Finding the strain along [100] under uniaxial stress that gives Al2In2PN3 (Pmm2) a target density

The question is at which strain along [100] under uniaxial stress the density of Al2In2PN3 (Pmm2) reaches 5.021 g/cm³, within 0.004 g/cm³. I answered it with PET-OMAD-S calculations in UPET. Runs are only possible at -1.5, 0, +1.5 and +3 %, so I'll stick to those.

My first run was at 0 %, which gives 4.991 g/cm³.
So far the value is too low. We know that stretching a crystal usually lowers its density, so the next setting I tried was -1.5 %. It gave 5.023 g/cm³.
-1.5 % meets the target with 5.023 g/cm³, so I stopped there after two runs.